The share of Se replaced by S giving a mean nearest-neighbour distance of 2.372 Å ± 0.004 Å for Ga2TeSe2 (I4_1md) is sought. Runs are made with PBEsol in the unnamed plane-wave code. Runs are possible only at the following settings: 0, 25, 50, 75 and 100 %.

At 25 %, 2.410 Å is obtained. This is too high. The direction is not known from one run, so a second run is made at 0 %. It gives 2.449 Å. The last two runs, joined by a straight line, put the target near 49 %. At 50 %, the nearest available setting, 2.383 Å is obtained. The last step went the right way but not far enough, so 100 % is tried next. It gives 2.345 Å. A straight line through the last two runs reaches the target at about 64 %. The nearest available setting, 75 %, gives 2.365 Å. No setting meets the tolerance. The target of 2.372 Å lies between the results for 50 % and 75 %, which are neighbouring settings, but neither result is close enough. The closest is 75 %, with 2.365 Å. A straight line between the two results reaches the target at about 65 %.

All runs are collected below in the order performed.

```
share replaced (%),mean nearest-neighbour distance (Å)
25,2.410
0,2.449
50,2.383
100,2.345
75,2.365
```